The task is to find the biaxial strain in the (100) plane at which the minimum direct gap of SnO2 (rutile) reaches 0.856 eV, within 0.030 eV. This is answered by calculations with PBEsol in GPAW. Runs are possible at -3, -1.5, 0, +1.5 and +3 %, and at no intermediate or other setting.

At 0 %, the first calculation yields 0.949 eV.

This value is too high. Since a single run does not show in which direction to move, a second run is made at +1.5 %. It gives 0.804 eV. The search ends without a setting that reaches 0.856 eV within the tolerance. Between the neighbouring settings 0 % and +1.5 % the target is crossed, but neither result is close enough. Of the two, +1.5 % comes closest with 0.804 eV. Interpolating linearly gives about +1.0 %.